Calculations with MACE-MPA-0 in MACE are performed on one candidate at a time to find which of 12 crystals of the NiAs type has an elastic constant C11 of 181 GPa, within 20 GPa. Values of the volume per atom are available from earlier calculations for all candidates and are collected in the table below.

| candidate | volume per atom (Å³) |
|---|---|
| FePd | 14.074 |
| MgTe | 26.607 |
| AlSb | 23.676 |
| NbSe | 17.567 |
| NiS | 13.468 |
| NiTe | 18.739 |
| AlAs | 18.552 |
| AuSn | 23.848 |
| NbN | 10.871 |
| NiSe | 15.590 |
| CoCu | 11.432 |
| TaN | 10.856 |

The choice of candidates was guided by earlier results for crystals of the NiAs type, according to which those with a larger volume per atom mostly show a lower elastic constant C11. A value of 138 GPa is found for the first candidate, NiSe. This result is too low, so a crystal with a smaller volume per atom is taken next: NiS, with a volume per atom of 13.468 Å³. It gives 169 GPa. This crystal meets the target within the tolerance and is thus the one being looked for.